Tuning the lattice parameter a of AlN (wurtzite) by share of Al replaced by B

Goal: the share of Al replaced by B at which the lattice parameter a of AlN (wurtzite) reaches 2.71 Å, within 0.03 Å. Calculations use r2SCAN in VASP 6.6.1. The available settings are 0, 12.5, 50, 75 and 100 %. No others can be run.

First setting 100 %. The value comes out as 2.55 Å. Run one was at an extreme setting. The value was below the target. Only one direction is left to search. 50 % was tried next. Result: 2.85 Å.

The last two points on a straight line give about 73 % for the target. The run goes to 75 %, the nearest option, and gives 2.72 Å. The target was 2.71 Å. This result is within the tolerance. No further runs are needed.